At what pressure does the mean nearest-neighbour distance of AlPt (P2_13) come to 2.541 Å, within 0.002 Å? This is settled by calculations with EAM in LAMMPS 22 Jul 2025. Calculations are available only at 0, 3, 6, 9 and 12 GPa.

The first run, at 0 GPa, gives 2.561 Å. Since pressure usually brings the atoms closer together and the present value is too high, 3 GPa is the natural next setting. It yields 2.550 Å. A straight line through the last two runs reaches the target at about 5.5 GPa. The nearest available setting, 6 GPa, gives 2.542 Å. The result meets the target of 2.541 Å within the tolerance, so the search stops here.